## Finding the biaxial strain in the (0001) plane at which Zr2Hf2CN2 (R3m) reaches a target volume per atom

In this protocol the biaxial strain in the (0001) plane is varied until the volume per atom of Zr2Hf2CN2 (R3m), calculated with PBEsol in VASP, matches 13.47 Å³ within 0.03 Å³. Runs are available at -0.75, 0, +0.75 and +1.5 % and at no other setting.

The first run, at 0 %, gives 13.53 Å³. As the current result is too high and stretching a crystal usually gives it more volume, the search continues on the side this indicates, with -0.75 %. That run gives 13.39 Å³. The target of 13.47 Å³ is bracketed by the results for -0.75 % and 0 %, two neighbouring settings, but both remain outside the tolerance. Of the two, 0 % comes closest with 13.53 Å³. Linear interpolation suggests that the target would be met at about -0.32 %.